**Setting the density of GaInSbAs (P3m1) by biaxial strain in the (0001) plane**

We looked for the biaxial strain in the (0001) plane that brings the density of GaInSbAs (P3m1) to 5.59 g/cm³ (tolerance 0.01 g/cm³), calculating with PBE in GPAW. Calculations can only be run at the following settings: -3.6, -2.4, -1.2 and 0 %.

The first run, at 0 %, gives 5.29 g/cm³. The current value is too low. As stretching a crystal usually lowers its density, -2.4 % is the sensible next step, and it gives 5.49 g/cm³. From the last two runs, a linear estimate gives roughly -3.6 %. The run at -3.6 %, the closest available, yields 5.59 g/cm³. This is close enough to 5.59 g/cm³, and the search ends after three runs.